PdTe2 (CdI2 type): setting the maximum zone-centre phonon frequency without LO shift by biaxial strain in the (0001) plane

The aim is to find the biaxial strain in the (0001) plane at which the maximum zone-centre phonon frequency without LO shift of PdTe2 (CdI2 type) reaches 187.4 cm⁻¹, to within 0.5 cm⁻¹. Calculations with PBEsol in the unnamed plane-wave code are used for this. The choice of setting is confined to -0.8, 0, +0.8 and +1.6 %.

At +1.6 %, the first result is 178.1 cm⁻¹. An extreme setting was tried first and gave too low a value. The remaining options all lie on one side, so +0.8 % comes next: 181.4 cm⁻¹. A linear estimate from the last two runs puts the target near -0.65 %. The closest setting available, -0.8 %, gives 187.1 cm⁻¹. This is within the tolerance, so the search ends.